**Finding the biaxial strain in the (001) plane that gives Al5As4P (I-4) a chosen mean nearest-neighbour distance**

In this search, the setting that changes is the biaxial strain in the (001) plane, and the goal is a mean nearest-neighbour distance of 2.427 Å for Al5As4P (I-4), within 0.002 Å. All runs use PBE in CP2K. It helps to keep in mind that the calculations cover just -4.5, -3, -1.5 and 0 %, and nothing beyond these settings.

At -4.5 %, the starting point, the result is 2.402 Å. The value so far is too low. Since stretching a crystal usually moves its atoms apart, the next setting to try is -1.5 %, on the side this points to. It gives 2.428 Å. This result is within the tolerance, which brings the search to an end.